The task is to find the thickness of a film with (001) faces at which Co (fcc) has a density of states near the Fermi level of 1.197 states/eV per atom, within 0.005 states/eV per atom. For this, calculations are made with PBEsol in VASP. For this question, the settings at which runs can be carried out are 3.5, 8.7, 13.8 and 19 Å, and no others.

The search is started at 3.5 Å, where 1.277 states/eV per atom is obtained. A value that is too high was found at the first setting, which lies at the edge of the available range. All remaining candidates are on one side of it. 13.8 Å is therefore chosen, and the result is 1.184 states/eV per atom.

The target lies between the results at 3.5 Å and 13.8 Å, so the next run is made at 8.7 Å, between the two. It gives 1.196 states/eV per atom. The target is reached at 8.7 Å with 1.196 states/eV per atom, and no further runs are needed.